Choosing the pressure that gives TaNbC2 (P-6) a target change in volume per atom

Suppose we need TaNbC2 (P-6) with a change in volume per atom of −1.0 %, within 0.1 %. Which pressure achieves this? Calculations with PBE in VASP 6.6.1 will tell. Calculations are available only at the following settings: 2.5, 5, 7.5 and 10 GPa.

We begin at 5 GPa and obtain −2.1 %.

Because the result is too low and one run gives no direction, we add a run at 2.5 GPa, which yields −1.0 %. With −1.0 % at 2.5 GPa, the target is met. In total, two runs were needed.